Adjusting the pressure to obtain a given volume per atom in FeW (Cmmm)

I looked for the pressure at which the volume per atom of FeW (Cmmm) reaches 13.12 Å³, within 0.03 Å³, by calculating it with PBEsol in VASP 6.6.1. Only 0, 5, 10 and 15 GPa can be used as settings.

A first run at 0 GPa results in 13.36 Å³. At this point the result was too high. It is known that pressure lowers the volume per atom, so the next run used 10 GPa and gave 12.89 Å³.

A straight line through the last two runs reaches the target at about 5.1 GPa. The nearest available setting is 5 GPa, which gives 13.11 Å³. This is within the tolerance of the target, so I stopped the search here.